Task: find which of 11 crystals with the half-Heusler structure has an elastic constant C44 of 84.72 GPa, within 4.00 GPa. The elastic constant C44 is calculated for one candidate at a time with LDA in GPAW.

Table of formation energies for all candidates, taken from earlier calculations:

```
candidate  formation energy (eV/atom)
YCdPb                           -0.24
LiHgP                           -0.37
TiCoAs                          -0.97
HfAlAu                          -0.59
TiNiSi                          -0.85
LiAlGe                          -0.33
LiAlSi                          -0.24
TiCoBi                          -0.44
YZnPb                           -0.34
TiRhAs                          -0.91
LiAlSn                          -0.23
```

In earlier results for crystals with the half-Heusler structure, formation energies and elastic constants C44 mostly moved in opposite directions: a higher formation energy, a lower elastic constant C44. This trend guides the selection here.

First candidate: YCdPb. Calculated elastic constant C44: 9.35 GPa.

This is too low, so a crystal with a lower formation energy is next: TiRhAs, with -0.91 eV/atom. It gives 77.63 GPa.

Since the result is below target, TiCoAs is chosen for its lower formation energy of -0.97 eV/atom. It gives 105.10 GPa.

Result of three runs: the target of 84.72 GPa was not reached. According to the data collected and the rule used to choose candidates, the wanted crystal should have its formation energy between -0.97 eV/atom and -0.91 eV/atom. No untried candidate lies in that interval. The nearest value was 77.63 GPa, for TiRhAs.